Our aim was to tune the biaxial strain in the (0001) plane until the density of HfPbO3 (R3m) came within 0.020 g/cm³ of 9.740 g/cm³. All runs were done in VASP with PBE. Our choice was restricted to the settings we could actually run, which were -1, 0, +1 and +2 %.

The first run, at 0 %, gives 9.861 g/cm³.

Since stretching a crystal usually lowers its density and our value was too high, it made sense to try +2 % next. That run gave 9.628 g/cm³.

From a straight line through the last two runs we expect the target at about +1.0 %. The nearest setting is +1 %, giving 9.745 g/cm³.

This meets the target of 9.740 g/cm³ within the tolerance, which ends the search.

Below is a table of all the runs mentioned above, kept in the order in which they were run.

| strain (%) | density (g/cm³) |
|---|---|
| 0 | 9.861 |
| 2 | 9.628 |
| 1 | 9.745 |